For Rb2KNb3O9 (P3m1), we need the pressure at which its median optical transition energy comes to 6.15 eV within 0.02 eV. We find it with r2SCAN runs in VASP 6.6.1. The available settings are 0, 3, 6 and 12 GPa, and runs are limited to these.

We start at 12 GPa and obtain 6.11 eV.

Since the opening run used a limiting setting and its value was too low, only one side is left to try. Running 3 GPa next gives 6.45 eV.

The results at 3 GPa and 12 GPa enclose the target, so 6 GPa comes next and yields 6.22 eV.

Since 6.15 eV falls between the results for the neighbouring settings 6 GPa and 12 GPa, and neither is within the tolerance, the search stops here. The nearer result is that of 12 GPa, 6.11 eV. A straight line between the two reaches the target at roughly 9.8 GPa.